# Finding a crystal with a set mean nearest-neighbour distance among crystals that contain selenium

The question is which of 11 crystals that contain selenium reaches a mean nearest-neighbour distance of 2.6179 Å, within 0.0090 Å. We answer it by calculating one candidate after the other with PBE+D3(BJ) in VASP 6.6.1. We start from the mean atomic mass of the candidates, known in advance and given in the following table.

```
candidate    structure  mean atomic mass (u)
TiPtTe2Se2        P3m1                 109.3
W4TeSe7             Pm                 118.0
TiMo3Se2S6          Cm                  57.2
SeS11               C2                  36.0
Zr2Se3S             Cm                  75.2
Hf2TiSe6           R-3                  97.6
NbWTe2Se2        P-6m2                 115.0
TaMo3Se2S6        P3m1                  68.3
Ga3In3Se4S2         Cm                  77.8
ZrHfSe3S          P3m1                  89.8
ReWSeS3           P3m1                  90.9
```

We let earlier results for crystals that contain selenium guide the choice. In those, a higher mean atomic mass mostly came with a larger mean nearest-neighbour distance.

1. Our first candidate, SeS11, has a mean nearest-neighbour distance of 2.0878 Å.
2. The result is below the target. We therefore try NbWTe2Se2, with a higher mean atomic mass of 115.0 u, and obtain 2.6692 Å.
3. A linear estimate from the last two results points to a mean atomic mass of about 108.0 u. Of those left, TiPtTe2Se2 is nearest at 109.3 u. It gives 2.6135 Å.

The search is finished, since this crystal comes close enough to 2.6179 Å. It took three runs.